# Finding a wanted longitudinal speed of sound among crystals of space group Pmm2 that contain antimony

I sought, among 12 crystals of space group Pmm2 that contain antimony, a crystal with a longitudinal speed of sound of 4.175 km/s within 0.060 km/s. The longitudinal speed of sound was computed with MACE-MPA-0 in MACE 0.3.16, one candidate at a time. I list here the mean atomic mass of the candidates, a quantity already available for all of them.

```
candidate     mean atomic mass (u)
Al3GaSbAs3                    62.1
GaInSbAs                      95.3
Al3BSb2As2                    60.6
InBSbAs                       80.6
Ca2Ag2SbAs                    82.1
AlSb3P4                       64.5
Al2Ni6BiSb                    73.7
Al3SbAsP                      51.4
Ga6Bi5Sb                     132.1
TaBe2SbAs4                    77.6
Ga2In2SbAs2P                  84.0
Al3InSb4                      85.4
```

For crystals of space group Pmm2 that contain antimony, previous results indicate that the longitudinal speed of sound is mostly lower when the mean atomic mass is higher. This tells me which candidate to take next.

The search starts with Al2Ni6BiSb. Its longitudinal speed of sound is 4.771 km/s. Too high. The next choice is therefore Al3InSb4, with a higher mean atomic mass of 85.4 u. Its result is 4.166 km/s. With 4.166 km/s, Al3InSb4 lies within the tolerance of the target, and the search ends after two runs.